The question is at which share of Cd replaced by Mg the volume per atom of Cd3Se2S (Cmc2_1) reaches 25.561 Å³, within 0.100 Å³. Calculations with PBEsol in VASP answer it. Calculations are available only at 0, 33.3, 66.7, 83.3 and 100 %, so the answer must be chosen from these settings.

The search begins at 0 % with a value of 27.045 Å³. The opening run, at the outermost setting, returned a value that is too high. The remaining candidates all lie on one side of it, so 33.3 % follows, with a result of 26.301 Å³. A linear estimate places the target at about 66 %. At 66.7 %, the nearest available setting, the result is 25.588 Å³. This agrees with the target of 25.561 Å³ within the tolerance, so the search ends after three runs.